Among 13 crystals of space group P-6c2, the one sought has a formation energy of -3.27 eV/atom, allowing 0.06 eV/atom. Its formation energy is obtained candidate by candidate with PBE+U in VASP 6.6.1.

The table lists the volume per atom for each candidate, known from earlier calculations.

```
candidate,volume per atom (Å³)
SrVGe3O9,14.4
RbVSn3O9,18.4
NaFeAs3O9,15.3
NaBe3FeF9,12.6
NaNiAs3O9,14.9
RbFeAs3O9,16.7
RbBe3CoF9,14.0
NaFeP3O9,13.2
RbVSi3O9,13.9
RbVGe3O9,15.4
KVGe3O9,15.1
RbMnHg3F9,20.6
CsNiP3O9,14.7
```

Earlier results for crystals of space group P-6c2 show that those with a larger volume per atom mostly have a higher formation energy. This guides the choice among the candidates.

A first calculation, for RbVSi3O9, yields -2.91 eV/atom. Since the result exceeds the target, NaBe3FeF9 follows, its volume per atom being smaller at 12.6 Å³. The result is -3.29 eV/atom. This is the crystal the search was looking for, found after two runs.